The strain along [11-20] under uniaxial stress at which the maximum zone-centre phonon frequency without LO shift of Rh (hcp) equals 250.7 cm⁻¹, to within 0.4 cm⁻¹, is found by calculations in UPET 0.3.1 with PET-OMat-S. The calculations are restricted to the settings 0, +0.8, +1.6 and +2.4 %.

The first run, at 0 %, gives 242.0 cm⁻¹.

The first run used a setting at one end of the range, and its value was too low. Only settings on one side remain, so the next run uses +0.8 %. It gives 244.8 cm⁻¹.

The linear estimate from the last two runs is about +2.49 %. The next run is at the nearest setting, +2.4 %, and gives 250.5 cm⁻¹.

The tolerance is met, so no further run is needed.

The runs described above are listed below in the order in which they were made.

| strain (%) | max. phonon at Γ, no LO shift (cm⁻¹) |
|---|---|
| 0 | 242.0 |
| 0.8 | 244.8 |
| 2.4 | 250.5 |